# Locating a desired value of shear modulus among crystals of three elements

To find which of 9 crystals of three elements reaches a shear modulus of 78.66 GPa to within 3.00 GPa, candidates were calculated in turn using SevenNet-0 as implemented in SevenNet.

The mean nearest-neighbour distance of each candidate is known from earlier calculations and is listed in the following table.

```
candidate         structure  mean nearest-neighbour distance (Å)
V4AlTe8               F-43m                                 2.67
RbCdF3     cubic perovskite                                 2.44
TiNbO4               P2_1/c                                 2.03
BaSrAl8                Cmmm                                 2.84
TiWSi2               Pmc2_1                                 2.53
Zr3GeO8                R-3m                                 2.13
YAlO3                  Imma                                 1.98
V6CN2                  P312                                 1.99
MgCoO2                 P3m1                                 1.99
```

Earlier results for crystals of three elements show that those with a larger mean nearest-neighbour distance mostly have a lower shear modulus, and this trend guided the choice.

The initial candidate, V4AlTe8, has a calculated shear modulus of 13.78 GPa.

The result lies below the target, and the search moves to a smaller mean nearest-neighbour distance. For YAlO3 (1.98 Å) the calculation yields 86.58 GPa.

Drawing a straight line through the last two points suggests a mean nearest-neighbour distance of roughly 2.06 Å, and TiNbO4, at 2.03 Å, is the closest candidate left. Its value is 80.59 GPa.

Its result meets the target of 78.66 GPa within the tolerance, which identifies it as the crystal sought.